For MnGa4 (Im-3m), find the biaxial strain in the (001) plane that gives a volume per atom of 17.895 Å³, to within 0.040 Å³. You compute each setting with PET-OMat-S in UPET. You can run the calculation only at -1.2, 0, +1.2 and +2.4 %.

At 0 %, the first calculation yields 17.664 Å³. So far the result is too low. We know that stretching a crystal usually gives it more volume. This tells us which side to search, and the next run uses +2.4 %, which gives 18.185 Å³. A straight line through the last two runs reaches the target at about +1.1 %. The nearest available setting is +1.2 %, which gives 17.910 Å³. With this result the search is complete.

All runs from the steps above appear in the next table, in the order in which they were made.

<table>
<tr><th>strain (%)</th><th>volume per atom (Å³)</th></tr>
<tr><td>0</td><td>17.664</td></tr>
<tr><td>2.4</td><td>18.185</td></tr>
<tr><td>1.2</td><td>17.910</td></tr>
</table>